The aim is to find the strain along [010] under uniaxial stress at which the transverse strain of LaInO3 (Pnma) reaches 0.238 %, to within 0.050 %. The transverse strain is calculated with MACE-MPA-0 in MACE 0.3.16. Calculations are available only at the following settings: -1.5, -0.75, +0.75 and +1.5 %.

The first setting tried is +0.75 %, and the value there is -0.227 %. As the result to date is too low, and because a crystal that is stretched in one direction usually shrinks across it, the search moves to -0.75 %. This gives 0.232 %. This value is acceptable, being within the tolerance, and the search concludes with two runs in all.